Calculations with r2SCAN in the unnamed plane-wave code are used to find, among 10 crystals of space group P-6m2, one with an electronic permittivity of 2.772 within 0.300. Each calculation treats a single candidate. From earlier calculations, the minimum direct gap of the candidates is as follows.

| candidate | minimum direct gap (eV) |
|---|---|
| KCaCO3F | 5.0 |
| HfSiO4 | 5.3 |
| Pb4Se3S | 1.5 |
| WN2 | 1.5 |
| Mg2BrCl3 | 3.6 |
| KSrCO3F | 4.7 |
| Mg4Se3S | 2.9 |
| KCdCO3F | 2.7 |
| CsBa2AsBr2 | 1.4 |
| Cd2BrCl3 | 1.6 |

For crystals of space group P-6m2, previous calculations indicate that the electronic permittivity is mostly lower where the minimum direct gap is larger. The candidates are selected on this basis.

1. The first calculation, for WN2, yields an electronic permittivity of 13.243.
2. Too high a result calls for a larger minimum direct gap. The candidate KCaCO3F, at 5.0 eV, gives 2.331.
3. A straight line through the last two results places the target at a minimum direct gap of about 4.9 eV. Of the remaining candidates, KSrCO3F comes nearest (4.7 eV), and it gives 2.249.
4. Against the expected tendency, KSrCO3F lies further from the target than the previous candidate. The minimum direct gap is thus not the only factor, and the search goes on. Being below the target, the result points to a crystal with a smaller minimum direct gap. For Mg2BrCl3, with 3.6 eV, the calculation gives 2.687.

With this result the search among the crystals is complete, after four runs.